The lattice parameter a of In4As3P (Pmm2) is to be brought to 4.15 Å, within 0.02 Å, by adjusting the share of In replaced by Al. Each run is a PBE calculation in VASP. The settings open to calculation are restricted to 0, 25, 50, 75 and 100 %.

At 25 %, the starting point, the result is 4.25 Å.

The result lies above the target. To learn which way to go, a second calculation is made at 0 %, giving 4.34 Å.

From the last two runs, a linear estimate puts the target at about 53 %. At 50 %, the nearest setting to this, the result is 4.16 Å.

The result meets the target within the tolerance, and the search stops here, after three runs.

Table of runs, in order of execution:

| share replaced (%) | a (Å) |
|---|---|
| 25 | 4.25 |
| 0 | 4.34 |
| 50 | 4.16 |